Among 12 crystals that contain iridium, one is sought whose formation energy equals -0.66 eV/atom within 0.09 eV/atom. The candidates are calculated one after the other with PBE+U in VASP 6.6.1.

The candidates are listed below together with their known mean atomic mass.

```
candidate   structure  mean atomic mass (u)
GdIr2P2        P3_221                   121
EuInIr           Pnma                   153
EuIr4B4        P4_2/n                   107
Ba3MnIr2O9   P6_3/mmc                    66
GdIr4Ge12        Im-3                   106
EuTmIr2Ge4       Immm                   124
Sr4NiIrO8        Cmmm                    52
GdIrC4           Pbam                    66
La2FeIrO6      P2_1/c                    62
Sr3CrIr2O9       Cmcm                    56
EuIrRuP2       P3_221                   101
Gd3Cd8Ir4       Fm-3m                   143
```

The choice is guided by earlier results for crystals that contain iridium: where the mean atomic mass is higher, the formation energy is mostly higher as well.

1. The first candidate is Ba3MnIr2O9, whose formation energy comes out as -2.21 eV/atom.
2. As the value falls short of the target, the next candidate should have a higher mean atomic mass. This is GdIr2P2, at 121 u, which gives -0.91 eV/atom.
3. A straight line through the last two results puts the target at a mean atomic mass of about 132 u. Of the crystals left, EuTmIr2Ge4 comes nearest, with 124 u. It gives -0.72 eV/atom.

As this agrees with the target value of -0.66 eV/atom within the tolerance, this crystal is the one sought.